At which strain along [1-100] under uniaxial stress does the volume per atom of BN (wurtzite) come to 6.022 Å³, within 0.010 Å³? I settle this with PBE calculations in Quantum ESPRESSO. The set of settings I can compute is fixed to -2.4, -1.2, 0, +1.2 and +2.4 %, and no other setting can be checked.

At 0 %, the first calculation yields 5.966 Å³. The result so far is too low. Since stretching a crystal usually gives it more volume, I move to +1.2 %, which gives 6.025 Å³. This is within the tolerance, so I stop here.